Selection among films that contain tantalum by ionisation energy

A crystal is sought among 8 films that contain tantalum whose ionisation energy lies within 0.100 eV of 5.689 eV. The candidates are calculated in turn with PBE, run in CP2K 2026.2. The structures used here come from an earlier relaxation with PBEsol. The table below gives the band gap of every candidate, taken from earlier calculations.

```
candidate,crystal structure,film,band gap (eV)
TaSiC2(11-20),R3m,6.4 Å,0.19
LiTaO3(11-20),R3c,10.3 Å,3.49
TaNO(001),C2/m,6.4 Å,2.00
TaPC2(11-20),R3m,6.1 Å,0.15
BaTaSbO6(11-20),P312,8.1 Å,2.38
Na2TaNbO6(11-20),R-3,8.2 Å,2.56
LiTa2AgTe6(010),C2/m,3.7 Å,0.47
TaAlO4(010),C2/c,10.0 Å,3.21
```

For films that contain tantalum, earlier results indicate that a larger band gap mostly goes with a higher ionisation energy. The search uses this relation.

We start with BaTaSbO6(11-20), which gives 7.384 eV.

This is too high, so a crystal with a smaller band gap is taken next: TaSiC2(11-20), with 0.19 eV. It gives 4.226 eV.

A candidate with a larger band gap should bring the value up. The next one is TaNO(001), whose band gap is 2.00 eV, and it gives 6.062 eV.

The value is too high. Moving to a smaller band gap, we calculate LiTa2AgTe6(010), whose band gap is 0.47 eV, and obtain 4.883 eV.

Taken together, the results so far and the rule that guided the search place the wanted crystal at a band gap between 0.47 eV and 2.00 eV. None of the untried candidates falls in that range, so the search ends without a match. The closest result was that of TaNO(001), at 6.062 eV.